## Locating the pressure at which GaN (wurtzite) attains a required basal-plane lattice thermal conductivity at 300 K

This section describes a search for the pressure at which the calculated basal-plane lattice thermal conductivity at 300 K of GaN (wurtzite) equals 261.07 W/(m K) within 3.00 W/(m K). All runs used PBEsol as implemented in VASP. Runs are available at 0, 2.5, 5 and 7.5 GPa and at no other settings.

We began at 2.5 GPa, which yields 244.37 W/(m K). The value is too low. A further run at 0 GPa was needed to determine the direction of the trend, and gives 225.60 W/(m K). The last two values, joined by a straight line, point to about 4.7 GPa. Since 5 GPa is the closest available setting, it was used next and gives 261.21 W/(m K). This meets the target within the tolerance, and the search is therefore complete.